# Finding the biaxial strain in the (11-20) plane that gives Mg2ZnCdO4 (P3m1) a chosen volume per atom

For Mg2ZnCdO4 (P3m1), the volume per atom depends on the biaxial strain in the (11-20) plane. We look for the setting that gives 13.28 Å³, within 0.03 Å³, using PET-OMat-S in UPET. The choice is restricted. Runs are possible at -2, -1, 0, +1 and +2 %, and not at values in between.

The search begins at 0 %, and this run gives 13.39 Å³.

Here the result is too high. Since stretching a crystal usually gives it more volume, we can tell where to look rather than guess. The next run uses -1 %, and it yields 13.27 Å³.

We are now within the tolerance, and the search is complete.

The runs can also be interpolated. This gives about -0.92 % as the setting for exactly 13.28 Å³.